# Finding a chosen formation energy among crystals of space group Cm

Here the question is which of 14 crystals of space group Cm gives a formation energy of −0.32 eV/atom. A deviation of 0.03 eV/atom is allowed. The formation energy is calculated candidate by candidate, using PBEsol in Quantum ESPRESSO 7.5.

The volume per atom of every candidate is known from earlier calculations. Here they are.

<table>
<tr><th>candidate</th><th>volume per atom (Å³)</th></tr>
<tr><td>Al7AsP6</td><td>20.762</td></tr>
<tr><td>AlGa4P4N</td><td>18.043</td></tr>
<tr><td>CdSnPbTe3</td><td>30.280</td></tr>
<tr><td>CdZnS2</td><td>21.794</td></tr>
<tr><td>In4SbP2N</td><td>24.372</td></tr>
<tr><td>AlGa2SbP2</td><td>22.737</td></tr>
<tr><td>CdHg3Te4</td><td>34.683</td></tr>
<tr><td>In2Ag2Sn</td><td>21.423</td></tr>
<tr><td>Cd4TeSe2S</td><td>28.728</td></tr>
<tr><td>Al2Ga3BN6</td><td>10.114</td></tr>
<tr><td>AlGa3In2As6</td><td>24.458</td></tr>
<tr><td>Ga7AsP6</td><td>20.457</td></tr>
<tr><td>AlGaIn2Sb3As</td><td>29.959</td></tr>
<tr><td>In3SbAsP</td><td>29.121</td></tr>
</table>

Earlier results cover crystals of space group Cm. In them, the formation energy is mostly higher where the volume per atom is larger. This helps decide which candidate to try. The search begins with Cd4TeSe2S. The formation energy is −0.51 eV/atom. The value falls short. So the search moves to a larger volume per atom. Next is CdHg3Te4, with 34.683 Å³. It yields −0.18 eV/atom. A straight line through the last two results puts the target at a volume per atom of about 32.157 Å³. Among the crystals left, CdSnPbTe3 comes nearest, at 30.280 Å³. It gives −0.30 eV/atom. The value lies within the tolerance. The crystal we wanted has been found.